Choice of share of Pb replaced by Sn for a target mean nearest-neighbour distance of PbI2 (CdI2 type)

For PbI2 (CdI2 type), the share of Pb replaced by Sn giving a mean nearest-neighbour distance of 3.199 Å (within 0.002 Å) is determined by PBE+D3(BJ) calculations in VASP. The available settings are limited to 0, 25, 50, 75 and 100 %.

Starting at 75 %, the result is 3.193 Å. This is too low, and one run does not show which way to go. A second run at 50 % gives 3.199 Å. This is within tolerance of the target, 3.199 Å, and the search ends after two runs.